A value of the biaxial strain in the (001) plane is looked for at which the volume per atom of Al4As3P (Amm2) lies within 0.1 Å³ of 22.6 Å³. The calculations are done in UPET 0.3.1 with PET-OMat-S+D3(BJ). For this question, the settings at which runs can be carried out are 0, +0.75, +1.5 and +2.25 %, and no others.

To begin with, a calculation is made at 0 %. It gives 22.1 Å³. A value that is too low has been obtained. As stretching a crystal usually gives it more volume, the next run is made at +1.5 %. This run yields 22.4 Å³.

If a straight line is drawn through the last two results, the target is reached at about +2.50 %. The run is made at the nearest available setting, +2.25 %, and gives 22.6 Å³. This is within the tolerance, so the search is complete.

A complete list of the runs, in the order in which they were made, is given below.

```
strain (%),volume per atom (Å³)
0,22.1
1.5,22.4
2.25,22.6
```